Identification of a crystal with a specified volume per atom among crystals that contain titanium

A volume per atom of 10.79 Å³, within 0.20 Å³, is the target of this search among 9 crystals that contain titanium. For each candidate, the volume per atom is obtained from a separate AM05 calculation in VASP 6.6.1.

Before the search, the mean atomic mass of each candidate is already available, as shown in the following table.

| candidate | structure | mean atomic mass (u) |
|---|---|---|
| TiTl2F6 | P-3m1 | 63.40 |
| TiSnO4 | I-4m2 | 38.43 |
| Ti2CN | R-3m | 30.44 |
| TiAlCuRh | F-43m | 60.33 |
| TiPd4Ge | P-6m2 | 91.03 |
| TiTaSn2O6 | P4/mmm | 56.22 |
| Hf2TiO6 | P-3m1 | 55.65 |
| TiAlNiRu | P4mm | 58.65 |
| TiIrW2O8 | Cmm2 | 61.31 |

For crystals that contain titanium, it is known from earlier results that a higher mean atomic mass is mostly accompanied by a larger volume per atom. This trend is used to select the next candidate. As the first candidate, Hf2TiO6 is calculated, and its volume per atom comes out as 10.08 Å³. The last result falls short of the target. A candidate with a higher mean atomic mass is therefore calculated: TiIrW2O8 (61.31 u), which yields 10.89 Å³. The target is thereby met within the tolerance, and this crystal is taken as the one looked for.